The question here is at which strain along [100] under uniaxial stress the mean nearest-neighbour distance of Al2NiRu (Cmmm) reaches 2.509 Å, within 0.001 Å, and we answer it with PBEsol calculations in GPAW. Keep in mind, though, that runs are possible at 0, +1, +2 and +3 % and nowhere in between.

Beginning at +3 %, the result is 2.518 Å.

What we have so far is too high. Physics helps here: stretching a crystal usually moves its atoms apart. Following that, the next setting is +2 %, and it gives 2.515 Å.

A straight line through the last two runs reaches the target at about 0.0 %. The nearest setting we can use is 0 %, and it gives 2.509 Å.

That is within the tolerance of the target, so the search stops here.